At which shear strain between [1-100] and [11-20] the mean nearest-neighbour distance of NbSiC2 (R3m) reaches 1.944 Å, within 0.001 Å, is determined below by a series of PET-OMAD-S calculations in UPET. The available runs are restricted to the settings 0, +2.25, +4.5 and +6.75 %.

At 0 %, the first run yields 1.955 Å. Because the initial run was made at the extreme setting and its value was too high, the search could continue in one direction only. At +4.5 % the value is 1.944 Å. At +4.5 % the result is 1.944 Å, which meets the target of 1.944 Å. The search took two runs.